Goal: find the share of Ga replaced by Al at which the lattice parameter a of GaSe (single layer) reaches 3.782 Å, within 0.002 Å. Calculations with PBE in GPAW answer this. Possible settings: 0, 16.7, 50, 83.3 and 100 % only.

First run at 50 % gives 3.800 Å. The value is above the target. A single run says nothing about direction, so 0 % is tried as well and gives 3.819 Å. A linear estimate from the last two runs points to about 97 %. The closest available setting, 100 %, gives 3.774 Å. A straight line through the last two runs reaches the target at about 82 %. The nearest available setting is 83.3 %, which gives 3.782 Å. The search ends with this run, as the result lies within the tolerance.

All runs above, in order of execution:

\begin{tabular}{lr}
\hline
share replaced (\%) & a (Å) \\
\hline
50 & 3.800 \\
0 & 3.819 \\
100 & 3.774 \\
83.3 & 3.782 \\
\hline
\end{tabular}